### The change in volume per atom of phosphorus-doped crystals: a search for a given value

Among 12 phosphorus-doped crystals, a crystal with a change in volume per atom of 5.615 % within 0.200 % is sought. The candidates are calculated one after another with GFN1-xTB in tblite. Earlier calculations provide the distance to the site's neighbours for each candidate, as summarized below.

| candidate | crystal structure | defect | mean distance to neighbours (Å) |
|---|---|---|---|
| Ti4C3N | Pm-3m | P-doped, cell of 32 atoms | 2.336 |
| NbW2MoS8 | P-6m2 | P-doped, cell of 36 atoms | 2.526 |
| Si2Ge3Sn | I-4m2 | P-doped, +1% biaxial strain in the (001) plane, cell of 30 atoms | 2.475 |
| Si4SnC5 | I-4 | P-doped, cell of 40 atoms | 2.216 |
| AlAs | zinc blende | P-doped, cell of 32 atoms | 2.358 |
| Al2Ga2SbAs3 | C2 | P-doped, cell of 32 atoms | 2.398 |
| W2SeS3 | P3m1 | P-doped, cell of 24 atoms | 2.456 |
| C | diamond | P-doped, cell of 32 atoms | 1.739 |
| SiGe5Sn2 | P3m1 | P-doped, cell of 32 atoms | 2.415 |
| AlB5N6 | Cm | P-doped, cell of 48 atoms | 1.861 |
| Si7Ge3Sn2 | P3m1 | P-doped, cell of 36 atoms | 2.473 |
| Si7Ge3 | R3m | P-doped, cell of 30 atoms | 2.407 |

The choice of candidates was guided by earlier results for phosphorus-doped crystals, according to which those with a larger distance to the site's neighbours mostly show a smaller change in volume per atom.

The first crystal examined is P-doped Si2Ge3Sn, and its change in volume per atom is -0.353 %. This result is too low, so a crystal with a smaller distance to the site's neighbours is taken next: P-doped AlB5N6, with a distance to the site's neighbours of 1.861 Å. It gives 3.460 %. The value is too low, and P-doped C, having a smaller distance to the site's neighbours of 1.739 Å, is therefore examined. It gives 5.513 %. This crystal is therefore the one that was sought, and the search was concluded after three runs.